Searching among crystals of two elements for a chosen volume per atom

We search 15 crystals of two elements for one with a volume per atom of 15.794 Å³, give or take 0.700 Å³, running optB88-vdW in CP2K for one candidate at a time.

We already have the mean atomic mass of each candidate, listed here:

```
candidate	structure	mean atomic mass (u)
Al2Ru	Fddd	51.7
AlRh	CsCl type	64.9
HfTe2	CdI2 type	144.6
WS3	ReO3 type	70.0
CdS	zinc blende	72.2
GaBi	zinc blende	139.4
RhRu	P-3m1	102.0
SnS	Pnma	75.4
TiAl2	Cmmm	33.9
Si3Ge5	Cm	55.9
Al2O3	R-3c	20.4
MoO3	Ama2	36.0
Sr2N	R-3m	63.1
RuSe2	Pa-3	86.3
CaSi	Cmcm	34.1
```

The choice follows a trend from earlier results: in crystals of two elements, the mean atomic mass and volume per atom mostly rise together, so a higher mean atomic mass points to a larger volume per atom.

Starting candidate RuSe2. Result: 18.490 Å³. Since the value is too high, we try CdS, which has a lower mean atomic mass (72.2 u). Result: 26.449 Å³. This does not fit the rule of thumb: CdS lands further from the target. Other things besides the mean atomic mass matter, so we keep searching. Since the value is too high, we try Al2O3, which has a lower mean atomic mass (20.4 u). Result: 8.683 Å³. We fit a straight line to the last two results and find a mean atomic mass of about 41.1 u. Among the rest, MoO3 (36.0 u) is nearest. It gives 15.371 Å³. That matches 15.794 Å³, and the search ends with this crystal after four runs.